Selecting from crystals that contain aluminium by minimum direct gap

The task is to find which of 15 crystals that contain aluminium has a minimum direct gap of 2.4 eV, within 0.1 eV. The minimum direct gap is calculated for one candidate at a time, with PBE in GPAW. Before these calculations, the structures were relaxed with PBEsol, which is not the method used for the values themselves.

The following list gives the known mean atomic mass for all candidates.

<table>
<tr><th>candidate</th><th>structure</th><th>mean atomic mass (u)</th></tr>
<tr><td>YAlIn2N4</td><td>I4/mmm</td><td>50.2</td></tr>
<tr><td>AlGa2As2P</td><td>I-4m2</td><td>57.9</td></tr>
<tr><td>AlGa3P4</td><td>P-43m</td><td>45.0</td></tr>
<tr><td>AlGaAg2S4</td><td>I-4</td><td>55.1</td></tr>
<tr><td>ScAl2InO6</td><td>Cm</td><td>31.0</td></tr>
<tr><td>Al4GaInN6</td><td>P3m1</td><td>31.4</td></tr>
<tr><td>ScAl3O6</td><td>P-3m1</td><td>22.2</td></tr>
<tr><td>AlGa3In2N6</td><td>P3m1</td><td>45.8</td></tr>
<tr><td>InAlN2</td><td>R-3m</td><td>42.5</td></tr>
<tr><td>GaAlN2</td><td>P4/mmm</td><td>31.2</td></tr>
<tr><td>Al2Ga2Bi2O9</td><td>Pbam</td><td>50.4</td></tr>
<tr><td>Al4GaAs5</td><td>I-4</td><td>55.2</td></tr>
<tr><td>Zn2Al3InO8</td><td>R-3m</td><td>32.5</td></tr>
<tr><td>Al2Ga2SbAs3</td><td>Fmm2</td><td>67.5</td></tr>
<tr><td>LiAlPF</td><td>P6_3mc</td><td>21.0</td></tr>
</table>

Since earlier results for crystals that contain aluminium show that a higher mean atomic mass mostly comes with a smaller minimum direct gap, we choose the next candidate with this in mind. The first candidate is ScAl3O6, whose minimum direct gap comes out at 4.3 eV. The result is too high, so we pick AlGa3P4, which has a higher mean atomic mass of 45.0 u. Its calculation gives 1.7 eV. A straight line through the last two results puts the target at a mean atomic mass of about 38.9 u. Of the candidates left, InAlN2 comes nearest with 42.5 u, and it gives 2.4 eV. The search is thus finished after three runs, since this crystal is the one we set out to find.